Among crystals that contain phosphorus, one crystal with the wanted mean nearest-neighbour distance

Which of 13 crystals that contain phosphorus has a mean nearest-neighbour distance of 2.476 Å, within 0.020 Å? The mean nearest-neighbour distance is calculated with PET-OMAD-S in UPET, one candidate at a time. The candidates are listed below together with their mean atomic mass, which is known beforehand.

```
candidate         mean atomic mass (u)
Ga4B3P7 (Cm)                     37.72
B4Sb3P (Cm)                      54.94
In4SiPbP4 (Amm2)                 81.85
In3AsPN (Cm)                     77.39
MoP (P6_3/mmc)                   63.46
Al7As3P4 (R3m)                   38.40
AlGaIn4P6 (P1)                   61.82
Ga4SbAs2P (Pmm2)                 72.68
Al3In2P5 (R3m)                   46.55
Al3GaAs2P2 (P-1)                 45.31
GaB3P2N2 (Amm2)                  24.01
In2Pt8P (P4/mmm)                165.57
SrSiP (R3)                       48.89
```

Previous results for crystals that contain phosphorus reveal that the mean atomic mass and the mean nearest-neighbour distance tend to rise together, those with a higher mean atomic mass mostly having a larger mean nearest-neighbour distance. This helps to narrow the search.

The first calculation, for B4Sb3P, yields 2.105 Å. Too low, then. Moving to a higher mean atomic mass leads to In3AsPN (77.39 u), for which the calculation returns 2.315 Å. Linear estimation gives a mean atomic mass of about 94.60 u for the target. Among the candidates left, In4SiPbP4 lies nearest at 81.85 u, and its result is 2.519 Å. The search ends without a candidate to propose. Its guiding rule and the values computed so far narrow the mean atomic mass of the desired crystal to the range from 77.39 u to 81.85 u, and no candidate left untried falls inside it. Of the crystals examined, In4SiPbP4 came closest, at 2.519 Å.